Using ABINIT 10.8.3 at the LDA level, we searched for the pressure giving Al3BN4 (P3m1) a lattice parameter a of 2.937 Å, within 0.001 Å. Only 0, 2, 4 and 6 GPa can be used as settings for the runs.

At 0 GPa the result is 2.963 Å.

Pressure usually shortens the lattice parameters, as is well established. With the value too high, the search moves to 4 GPa and obtains 2.945 Å.

Linearly, the target should lie near 5.8 GPa. The closest setting available is 6 GPa, and it gives 2.937 Å.

This is close enough to 2.937 Å, and the search ends after three runs.